## Searching crystals that contain nitrogen for a target band gap

The goal is to find, among 9 crystals that contain nitrogen, one with a band gap of 3.631 eV ± 0.090 eV. Each candidate is calculated with SCAN in VASP 6.6.1. Structure relaxation was done earlier, with PBE. For all candidates, the mean atomic mass is known in advance:

| candidate | structure | mean atomic mass (u) |
|---|---|---|
| TaNbCN | Cm | 75 |
| AlInN2O8 | C2 | 25 |
| Zr3Si3N8 | Pm | 34 |
| ScAl2GaIn2N6 | Cm | 40 |
| Y2Al5BN8 | P3m1 | 27 |
| ZrTiN2 | R-3m | 42 |
| ScInAsN | P3m1 | 62 |
| YAl2InN4 | Pmm2 | 39 |
| Y3Sc3InN7 | R3m | 44 |

Previous results for crystals that contain nitrogen show mean atomic mass and band gap moving in opposite directions in most cases, with a higher mean atomic mass usually paired with a smaller band gap. This guides the selection. For YAl2InN4, the first candidate, the calculated band gap is 0.797 eV. Too low. The next candidate, Y2Al5BN8, has a lower mean atomic mass of 27 u and gives 1.802 eV. Since the value is too low, we choose AlInN2O8, whose mean atomic mass is lower at 25 u. The result is 3.693 eV. The search therefore ends here, with this crystal as the one sought.